Search over pressure for a chosen lattice parameter a in La2YScO6 (Amm2)

The aim is to find the pressure at which the lattice parameter a of La2YScO6 (Amm2) reaches 3.7415 Å, to within 0.0020 Å. The lattice parameter a is calculated with PBEsol in SIESTA 5.4.2. Calculations are available only at the following settings: 0, 5, 10 and 15 GPa.

At 0 GPa, the first run yields 3.7657 Å.

As the result to date is too high, and because pressure usually shortens the lattice parameters, the search moves to 5 GPa. This gives 3.7498 Å.

Continuing in the same direction, the next run is made at 10 GPa, and gives 3.7409 Å.

This value is acceptable, being within the tolerance, and the search concludes with three runs in all.

By interpolation, the value would be exactly 3.7415 Å at about 9.66 GPa.